# Target volume per atom of Na4BrCl3 (Pm-3m): scan over biaxial strain in the (001) plane

The aim was to find the biaxial strain in the (001) plane at which the volume per atom of Na4BrCl3 (Pm-3m) reached 24.1 Å³, within 0.1 Å³. This was answered with PBEsol calculations in GPAW 26.7.0. Only the settings 0, +1.5, +3 and +4.5 % were available for the runs.

The search began at 0 %, which gave 22.9 Å³.

So far the value had been too low. It is known that stretching a crystal usually gives it more volume. On that basis +3 % was chosen next, and it gave 24.1 Å³.

The value lay within the tolerance, which ended the search.